Using PBE+D3(BJ) in VASP, I look for the biaxial strain in the (0001) plane at which the volume per atom of CaH2O2 (P-3m1) equals 11.06 Å³, within 0.03 Å³. For this exercise, runs are possible at 0, +1.5, +3 and +4.5 % only.

My first run, at +4.5 %, gives 11.30 Å³.

With the value too high, I look at what we know: stretching a crystal usually gives it more volume. This points me to +3 %, and that run gives 11.07 Å³. This is within the tolerance of the target, so I stop here after two runs.